## Crystals of three elements: picking a crystal by its density

Which of 8 crystals of three elements has a density of 5.75 g/cm³, within 0.20 g/cm³? You calculate the density for one candidate at a time with B3LYP in VASP 6.6.1.

For each candidate you already know the mean atomic mass, as listed here.

| candidate | mean atomic mass (u) |
|---|---|
| SrMg2As2 (P-3m1) | 57.2 |
| MgPbP2 (I-42d) | 73.4 |
| LiTaO3 (R3c) | 47.2 |
| TlCuS2 (P-4m2) | 83.0 |
| SrMg2Sb2 (P-3m1) | 76.0 |
| SrMg2P2 (P-3m1) | 39.6 |
| TaAgO3 (R-3c) | 67.4 |
| MgSiP2 (I-42d) | 28.6 |

Among crystals of three elements, those with a higher mean atomic mass mostly have a higher density in earlier results, and this guides our choice.

The first candidate is MgPbP2, and its density comes out as 4.46 g/cm³. Too low, so you choose TlCuS2, whose mean atomic mass is higher at 83.0 u. The calculation gives 5.84 g/cm³. TlCuS2 meets the target with 5.84 g/cm³, after two runs.